Calculations with Tersoff in LAMMPS are used to locate the biaxial strain in the (0001) plane at which the strain normal to the plane of SiGe (R-3m) equals -0.217 % to within 0.040 %. Runs are available only at -1, -0.5, +0.5 and +1 %.

Run 1 at +1 %: -0.431 %. The current value is too low, and a crystal that is stretched in a plane usually gets thinner across it. This points to -0.5 % as the next setting. It gives 0.228 %. A straight line through the last two runs reaches the target at about +0.51 %. The nearest available setting, +0.5 %, gives -0.219 %. This is within the tolerance, and the search ends.

For reference, the runs are listed below in the order performed.

```
strain (%)  normal strain (%)
1                      -0.431
-0.5                    0.228
0.5                    -0.219
```